The aim is to find which of 12 crystals that contain scandium has a band gap of 0.68 eV to within 0.07 eV. Candidates are taken one at a time and calculated with PBE in CP2K. From earlier calculations, the mean nearest-neighbour distance of each candidate is already known. The values are listed below.

```
candidate             structure  mean nearest-neighbour distance (Å)
Sc3InC                    Pm-3m                               2.4632
YScIn2N4                   Pmm2                               2.3229
ScOs2                  P6_3/mmc                               2.6992
ScPbO3         cubic perovskite                               2.2463
RbCaScN2                  P-4m2                               2.4879
ScAl2In2N5                  R3m                               2.0090
YSc2F9                     Cmmm                               2.0483
Sc2AlGaIn2N6                 Cm                               2.0176
Sc2Zr3Al3                  Amm2                               2.9853
ScBiSb2Te4Se2                Pm                               2.8680
ScInPN                     P3m1                               2.2900
ScCuF4                     R-3m                               2.1491
```

In crystals that contain scandium, as earlier results show, the band gap mostly decreases as the mean nearest-neighbour distance becomes larger. This served as our guide in the search.

The search begins with Sc2AlGaIn2N6. Its band gap is 1.71 eV. To bring the value down, we take ScPbO3, which has a larger mean nearest-neighbour distance (2.2463 Å). This gives 0.00 eV. A linear estimate from the last two results gives a mean nearest-neighbour distance of about 2.1554 Å. The closest remaining candidate is ScCuF4, at 2.1491 Å. It gives 0.67 eV. This crystal is the one the search was after. Finding it took three runs in total.